Search among elemental crystals for a target bulk modulus

This section searches 14 elemental crystals for a bulk modulus of 341.87 GPa ± 10.00 GPa. Calculations use PBE in GPAW, one candidate at a time.

Values of the volume per atom, known from earlier calculations, are:

| candidate | structure | volume per atom (Å³) |
|---|---|---|
| Li | fcc | 20.3 |
| Pt | fcc | 15.6 |
| Ir | fcc | 14.4 |
| Pd | hcp | 15.4 |
| Tl | bcc | 31.0 |
| Ir | hcp | 14.5 |
| Hf | hcp | 22.6 |
| Sc | bcc | 24.8 |
| Al | hcp | 16.6 |
| Sc | fcc | 24.6 |
| Se | Pm-3m | 22.6 |
| Au | hcp | 18.2 |
| Si | R-3 | 18.3 |
| Fe | I4/mmm | 10.9 |

In earlier results for elemental crystals, volume per atom and bulk modulus mostly move in opposite directions: a larger volume per atom means a lower bulk modulus. This informs which candidate is tried.

First calculated: Li, with a bulk modulus of 14.10 GPa. The value is too low. Ir (fcc), whose volume per atom is smaller at 14.4 Å³, is calculated next and gives 350.79 GPa. Search complete: this crystal meets 341.87 GPa.